Which of 14 crystals of space group Cm has an effective hole mass of 1.801 mₑ, within 0.070 mₑ? We calculated the effective hole mass one candidate at a time with PBEsol in GPAW. For each candidate the band gap is already known from earlier calculations:

```
candidate      band gap (eV)
Cd3TeSeS               0.420
AlGa4SbAs4             0.370
AlIn2As3               0.303
Nb2B2SO7               1.072
Zn6Te5Se               1.103
AlGaIn2Se6             0.603
Mg3Hg3Se4S2            0.472
MnH4BrClO2             1.522
Cd5HgSe3S3             0.438
CsK3Se2S4              1.063
Al6Ga4InBSb12          0.669
Rb2KNaS6               1.237
MgCd4HgSe3S3           0.696
Lu2ScNbO7              3.990
```

Earlier results for crystals of space group Cm show that those with a larger band gap mostly have a larger effective hole mass, which guides the choice among these candidates.

For Cd3TeSeS, the first candidate, the effective hole mass is 0.144 mₑ. The result is under the target, so the next choice was MnH4BrClO2, with its larger band gap of 1.522 eV. It gives 1.753 mₑ. The result falls within the tolerance, so this is the crystal the search was looking for.